An effective electron mass of 0.089 mₑ, within 0.020 mₑ, is the target for a search among 15 crystals of space group C2/m that contain nitrogen. The calculations use PBE in CP2K 2026.2, one candidate after another.

The band gap of each candidate is known from earlier calculations and is listed below.

| candidate | band gap (eV) |
|---|---|
| YAl3N4 | 1.5 |
| YIn3N4 | 0.3 |
| Sc3Al2N5 | 0.6 |
| YInN2 | 0.4 |
| CaMg2AsN | 0.6 |
| Sc3AlIn2N6 | 1.6 |
| MgPbC2N4 | 1.0 |
| ScGaN2 | 1.2 |
| MgGeC2N4 | 1.0 |
| Al4GaN5 | 3.2 |
| MgSnC2N4 | 0.5 |
| SiGe4SnN8 | 1.2 |
| YScAlN3 | 0.4 |
| HfGeN2 | 0.9 |
| Sc2GaN3 | 0.9 |

Earlier results for crystals of space group C2/m that contain nitrogen show that those with a larger band gap mostly have a larger effective electron mass. This guides the choice among the candidates.

The first candidate is Sc3Al2N5, with an effective electron mass of 0.336 mₑ.

Since the value lies above the target, YIn3N4 is chosen next for its smaller band gap of 0.3 eV. It yields 0.081 mₑ.

Its result meets the target of 0.089 mₑ within the tolerance, and the search among the crystals ends.